To find a crystal among 10 crystals of space group R-3c whose bulk modulus is 84.31 GPa, within 6.00 GPa, we run SevenNet-l3i5 calculations in SevenNet for one candidate at a time.

Earlier calculations provide the mean nearest-neighbour distance of each candidate, and we list these values here.

| candidate | mean nearest-neighbour distance (Å) |
|---|---|
| Ga2O3 | 1.95 |
| Sr4ZrO6 | 2.30 |
| ScInSe3 | 2.60 |
| In2O3 | 2.16 |
| CuBiO3 | 1.94 |
| Ca4ZrO6 | 2.20 |
| Zr3O2 | 2.28 |
| Al2O3 | 1.87 |
| AlInO3 | 1.96 |
| LiTaO3 | 2.00 |

The choice is guided by a trend seen in earlier results for crystals of space group R-3c: a larger mean nearest-neighbour distance mostly comes with a lower bulk modulus.

A first calculation for Al2O3 yields a bulk modulus of 228.52 GPa. The result is too high. Following the rule of thumb, we pick Zr3O2, which has a larger mean nearest-neighbour distance of 2.28 Å, and obtain 227.99 GPa. Being above the target, this points to a larger mean nearest-neighbour distance, so we try ScInSe3 at 2.60 Å. It yields 46.34 GPa. The result is too low. Following the rule of thumb, we pick Sr4ZrO6, which has a smaller mean nearest-neighbour distance of 2.30 Å, and obtain 85.12 GPa. It matches the target of 84.31 GPa, and the search stops with this crystal.